The aim was to identify, among 9 crystals that contain chromium, a crystal whose maximum atomic spin moment is 1.921 μB to within 0.040 μB, with each candidate calculated in turn by PBEsol in the unnamed plane-wave code. Table entries below give the density of states near the Fermi level of each candidate as known from earlier calculations.

| candidate | structure | DOS within 0.2 eV of the Fermi level (states/eV per atom) |
|---|---|---|
| CrCo3Si4 | R3 | 0.87 |
| MnCr3As4 | P2/m | 0.65 |
| Nb4CrN5 | I4/mmm | 0.45 |
| MnCrO4 | Cmmm | 0.35 |
| Hf2Nb2CrC5 | R3m | 0.43 |
| CrCoRuSi | F-43m | 0.57 |
| CrFeCoGe | F-43m | 0.73 |
| ZrCrCN | P4/mmm | 0.49 |
| LaCrAsS | P4/nmm | 0.23 |

The choice among the candidates is guided by earlier results for crystals that contain chromium, in which a higher density of states near the Fermi level mostly came with a smaller maximum atomic spin moment.

We began with Nb4CrN5, whose maximum atomic spin moment comes out as 2.205 μB.

Being too high, this led us to a candidate with a higher density of states near the Fermi level, namely ZrCrCN (0.49 states/eV per atom), for which the calculation gives 1.991 μB.

On a linear estimate from the two most recent results, the target corresponds to a density of states near the Fermi level near 0.50 states/eV per atom. The closest remaining candidate is CrCoRuSi, at 0.57 states/eV per atom. Its result is 1.821 μB.

The search therefore concludes without finding a suitable crystal. According to the guiding rule and the values obtained so far, the density of states near the Fermi level of the wanted crystal should lie between 0.49 states/eV per atom and 0.57 states/eV per atom, but every untried candidate lies outside this window. The nearest value, 1.991 μB, was found for ZrCrCN.